Which of 12 crystals that contain aluminium has an effective electron mass of 0.19 mₑ, within 0.02 mₑ? To answer this, the effective electron mass was calculated for one candidate at a time with r2SCAN in GPAW 26.7.0. Listed below is the band gap for each candidate, as known from earlier calculations.

| candidate | band gap (eV) |
|---|---|
| Al2Ga2InSb5 (Cm) | 0.9 |
| YAlO3 (R-3c) | 5.7 |
| AlInCu2Te4 (I-4) | 1.0 |
| Al2GaInS6 (R3) | 2.2 |
| Al3InAg4Te8 (C2) | 1.3 |
| BaAl2B2O7 (R32) | 5.3 |
| AlBN2 (Pmc2_1) | 4.8 |
| Mg2AlCuTe4 (I-42m) | 1.9 |
| AlB3N4 (P-4m2) | 4.0 |
| Al4AsP3 (P-43m) | 1.6 |
| AlGaIn2S6 (R3) | 1.4 |
| Al2In3As5 (Cm) | 0.9 |

The choice of candidates was guided by earlier results for crystals that contain aluminium, in which those with a larger band gap mostly show a larger effective electron mass. Calculation starts with YAlO3, which gives 1.04 mₑ. As the value is above the target, Al2Ga2InSb5 is chosen next for its smaller band gap of 0.9 eV, and it gives 0.06 mₑ. Below target. Next is Mg2AlCuTe4, chosen for its larger band gap (1.9 eV), with the result 0.18 mₑ. This matches 0.19 mₑ within the tolerance, and the search ends with this crystal.